### Lattice parameter a across crystals with the fluorite structure: finding a crystal with a set value

Problem: which of 12 crystals with the fluorite structure has a lattice parameter a of 5.47 Å, within 0.07 Å? The lattice parameter a is calculated for one candidate at a time with rev-vdW-DF2 in VASP.

For every candidate, the mean atomic mass is known in advance:

```json
[
  {"candidate": "CO2", "mean atomic mass (u)": 15},
  {"candidate": "HgCl2", "mean atomic mass (u)": 90},
  {"candidate": "FeCl2", "mean atomic mass (u)": 42},
  {"candidate": "MoO2", "mean atomic mass (u)": 43},
  {"candidate": "SnCl2", "mean atomic mass (u)": 63},
  {"candidate": "GeF2", "mean atomic mass (u)": 37},
  {"candidate": "SnO2", "mean atomic mass (u)": 50},
  {"candidate": "CuN2", "mean atomic mass (u)": 31},
  {"candidate": "NiCl2", "mean atomic mass (u)": 43},
  {"candidate": "HfSi2", "mean atomic mass (u)": 78},
  {"candidate": "MnCl2", "mean atomic mass (u)": 42},
  {"candidate": "CoCl2", "mean atomic mass (u)": 43}
]
```

Here we rely on earlier results for crystals with the fluorite structure, in which a higher mean atomic mass mostly goes together with a larger lattice parameter a.

We begin with CoCl2 and obtain 6.04 Å. To bring the value down, CuN2 is calculated (mean atomic mass 31 u, lower): 4.77 Å. A straight line through the last two results puts the target at a mean atomic mass of about 38 u. Of the remaining candidates, GeF2 (37 u) comes nearest and gives 5.50 Å. This is the crystal we were looking for, so the search ends.